# The pressure at which Ti (hcp) reaches the target lattice parameter c

At which pressure does the lattice parameter c of Ti (hcp) reach 4.520 Å, within 0.007 Å? Calculations with PBEsol in VASP are used to find out. Runs can be performed at 0, 5, 10 and 15 GPa and at no other settings.

Starting at 0 GPa, the calculation returns 4.578 Å.

The value so far is too high. Since pressure usually shortens the lattice parameters, the next setting is 5 GPa. It gives 4.521 Å.

This is within the tolerance, and the search ends.